The task was to find, by calculation with MACE-MPA-0 in MACE, the biaxial strain in the (001) plane at which FeNiPdPt (Pmmm) has a volume per atom of 13.559 Å³ within 0.020 Å³. I should say that runs are possible at -3.6, -2.4, -1.2 and 0 % and at nothing in between.

The first run, at 0 %, gave 13.702 Å³. The value so far is too high. Since stretching a crystal usually gives it more volume, the next setting belongs on the side that corrects this, so I tried −1.2 %, which gives 13.548 Å³. With 13.548 Å³ at −1.2 %, the target is met. In all, this took two runs.